Which of these 10 crystals of four elements has a minimum direct gap of 0.8 eV, within 0.1 eV? I answered this with TASK calculations in GPAW 26.7.0, one candidate after another. The crystal structures were relaxed beforehand with PBE, not with the method used here. Below are the candidates with their known mean atomic mass.

\begin{tabular}{lr}
\hline
candidate & mean atomic mass (u) \\
\hline
Al4Te2SeS (Pm) & 59 \\
GeSn2Te2Se (P3m1) & 107 \\
ZnHgTeSe (R3m) & 118 \\
HfTiPb2O6 (Amm2) & 74 \\
Li2ZrWO6 (R3) & 38 \\
YGa2InO6 (R3) & 44 \\
HfTiPb2O6 (Fm-3m) & 74 \\
Zr2TiSiO8 (I-4m2) & 32 \\
CaSn2PbO6 (P4/mmm) & 58 \\
AlGaIn2N4 (Pm) & 48 \\
\hline
\end{tabular}

The choice is guided by earlier results for crystals of four elements, where a higher mean atomic mass has mostly come with a smaller minimum direct gap.

1. I start with HfTiPb2O6 (Amm2), which gives 3.2 eV.
2. Too high, so I move to a higher mean atomic mass and pick ZnHgTeSe (118 u). The result is 0.4 eV.
3. Drawing a straight line through the two most recent results, the target corresponds to a mean atomic mass of roughly 112 u. Of the candidates left, GeSn2Te2Se (107 u) is nearest, and its result is 0.8 eV.

The result is close enough to 0.8 eV, which makes this the crystal I was after.